Goal: find the biaxial strain in the (0001) plane at which the mean nearest-neighbour distance of Al2SeS (P-6m2) reaches 2.366 Å, within 0.002 Å. Calculations with PBE+D3(BJ) in CP2K are used to answer this. We can run at -1.6, -0.8, 0, +0.8 and +1.6 %, with nothing in between.

Run 1, at +1.6 %, comes out at 2.400 Å.

Current result is too high, and stretching a crystal usually moves its atoms apart. That points to 0 %, which comes out at 2.383 Å.

The target should fall at about −1.60 %, going by a straight line through the last two runs. −1.6 % is the nearest available choice and gives 2.366 Å.

Close enough to 2.366 Å. Done after three runs.

Below is the full list of runs, kept in the order in which they were done.

<table>
<tr><th>strain (%)</th><th>mean nearest-neighbour distance (Å)</th></tr>
<tr><td>1.6</td><td>2.400</td></tr>
<tr><td>0</td><td>2.383</td></tr>
<tr><td>−1.6</td><td>2.366</td></tr>
</table>